Target: a maximum zone-centre phonon frequency without LO shift of 373 cm⁻¹, within 20 cm⁻¹. Candidates: 11 crystals that contain silicon. Method: rVV10 in the unnamed plane-wave code, one crystal per run.

Previous calculations provide the volume per atom for every candidate:

| candidate | structure | volume per atom (Å³) |
|---|---|---|
| Cr2SiGeSe6 | R3 | 22.90 |
| SiGe3 | P-4m2 | 23.23 |
| SiO2 | CdI2 type | 9.69 |
| SiS2 | CdI2 type | 18.66 |
| SiH22C16Br6N2F2 | P-1 | 11.81 |
| SiS2 | Ibam | 24.35 |
| SiSe2 | CdI2 type | 22.31 |
| SiGe | P3m1 | 22.30 |
| SiTe2 | Ibam | 34.58 |
| SiSnPbC | R3m | 20.73 |
| ScSiSe3 | P-31m | 24.90 |

In earlier results for crystals that contain silicon, candidates with a larger volume per atom mostly showed a lower maximum zone-centre phonon frequency without LO shift. That trend guides the selection here.

The first candidate is SiSnPbC, and its maximum zone-centre phonon frequency without LO shift comes out at 711 cm⁻¹. That is above the target, so the next candidate should have a larger volume per atom: SiGe3, whose volume per atom is 23.23 Å³. It gives 376 cm⁻¹. Done after two runs: SiGe3 comes out at 376 cm⁻¹, within tolerance.